For MgO (P6_3/mmc), which pressure brings the change in volume per atom to -9.8 %, give or take 0.3 %? We find out by running SevenNet-0 in SevenNet 0.13.0. Keep in mind that the runs are limited to 4, 8, 12 and 16 GPa.

The first run, at 8 GPa, gives -5.6 %. The value is too high, and one run alone does not show the direction, so we add a run at 12 GPa. Result: -7.8 %.

A linear estimate from the last two points puts the target near 15.6 GPa, so we run at 16 GPa, the closest setting, and get -9.7 %. That is within the tolerance, so the search ends here after three runs.